The task is to find, among 9 crystals that contain niobium, one whose electron–phonon coupling constant is 0.23 within 0.02. Calculations use PBEsol in the unnamed plane-wave code, one crystal at a time. The table lists the Drude plasma energy of every candidate, taken from earlier calculations.

| candidate | Drude plasma energy (eV) |
|---|---|
| NbZn2 (cubic Laves) | 3.662 |
| Ta2NbCN2 (P3m1) | 3.953 |
| NbRe2 (I4/mmm) | 8.033 |
| NbMo (CsCl type) | 8.547 |
| NbGa3 (I4/mmm) | 2.296 |
| NbAl (I4_1/amd) | 4.246 |
| HfNb2C3 (P-3m1) | 5.418 |
| Nb2W2CN (P4mm) | 5.044 |
| Nb3W (P4/mmm) | 8.305 |

Earlier results for crystals that contain niobium show that those with a higher Drude plasma energy mostly have a larger electron–phonon coupling constant. This guides the choice here. The search starts with NbAl, which gives 0.38. Too high. Next comes NbGa3, with a lower Drude plasma energy of 2.296 eV, giving 0.12. A straight line through the last two results puts the target at a Drude plasma energy of about 3.121 eV. Of those left, NbZn2 comes nearest (3.662 eV) and gives 0.24. With this result the search is complete: this crystal meets 0.23.